Search for the biaxial strain in the (001) plane that gives CoPdSbAs (Pmm2) a target density

Sought: the biaxial strain in the (001) plane at which the density of CoPdSbAs (Pmm2) reaches 8.905 g/cm³, within 0.020 g/cm³. This is answered by calculations with PBEsol in VASP. Calculations are possible at -2.4, -1.2, 0, +1.2 and +2.4 % and at no other setting.

First, 0 % is tried, giving 9.024 g/cm³.

The value so far is too high. Since stretching a crystal usually lowers its density, +2.4 % was run next. It gave 8.862 g/cm³.

A straight line through the two latest results meets the target at about +1.8 %. The setting +1.2 % is taken as nearest and gives 8.941 g/cm³.

No available setting satisfies the tolerance. +1.2 % and +2.4 % are neighbours whose results enclose 8.905 g/cm³, but neither is close enough. +1.2 % is the closest, with 8.941 g/cm³. Linear interpolation between them gives about +1.7 %.